Which of the crystals that contain tantalum has the wanted transverse speed of sound

Below, 9 crystals that contain tantalum are examined one at a time until one has a transverse speed of sound within 0.100 km/s of 2.506 km/s. Each transverse speed of sound is calculated with MACE-MPA-0 in MACE 0.3.16. Earlier calculations provide the volume per atom for all candidates. They are collected here.

| candidate | structure | volume per atom (Å³) |
|---|---|---|
| Na2TaNbO6 | P4/m | 12.38 |
| TaNb5N6 | P-6m2 | 10.86 |
| TiTaSi2 | P-6m2 | 15.46 |
| TiTaNb2 | P4mm | 17.95 |
| ZrTaCu | I4mm | 17.64 |
| Ta2Cr2CN3 | C2/m | 9.46 |
| TaNbGe2 | R-3m | 17.86 |
| Sr2HfTaO6 | C2/m | 13.65 |
| TaFe2 | cubic Laves | 13.22 |

The choice is guided by what earlier results show for crystals that contain tantalum: where the volume per atom is larger, the transverse speed of sound is mostly lower.

We start with TaNb5N6. Its transverse speed of sound is 4.431 km/s.

The result lies above the target, so the search moves to a larger volume per atom. TiTaSi2, at 15.46 Å³, gives 2.100 km/s.

From a linear estimate based on the last two results, the target should lie at a volume per atom of roughly 14.66 Å³. We take Sr2HfTaO6, whose volume per atom of 13.65 Å³ is nearest, and get 2.501 km/s.

So this is the crystal that was looked for, and no further candidates need to be checked.